The task is to find which of 11 crystals that contain lead has a volume per atom of 28.5 Å³, within 0.8 Å³. The volume per atom is calculated for one candidate at a time with r2SCAN in VASP 6.6.1.

The mean atomic mass of each candidate is already known and is listed below.

```
candidate                  mean atomic mass (u)
LaNbAlPbO6 (F-43m)                           56
GePb3Te4 (P4/mmm)                           151
Mg4SnPbP4 (I-42m)                            55
ZrSn2Pb3O9 (Cm)                              73
Ag2SnPbO4 (P-6m2)                            76
Pb8Te6SeS (P-1)                             158
Li2PbO2 (C2/c)                               51
Si5Ge2PbC4 (R3)                              45
TiPbS3 (cubic perovskite)                    70
Pb8Se5S3 (Pmm2)                             134
MnPbO3 (P6_3/mmc)                            62
```

Earlier results for crystals that contain lead show that those with a higher mean atomic mass mostly have a larger volume per atom. This guides the choice of candidates.

Starting with Ag2SnPbO4, the calculated volume per atom is 16.7 Å³.

The result is too low. The next candidate therefore has a higher mean atomic mass: Pb8Se5S3, at 134 u, which gives 28.4 Å³.

This meets the target within the tolerance, and the crystal sought is thus identified.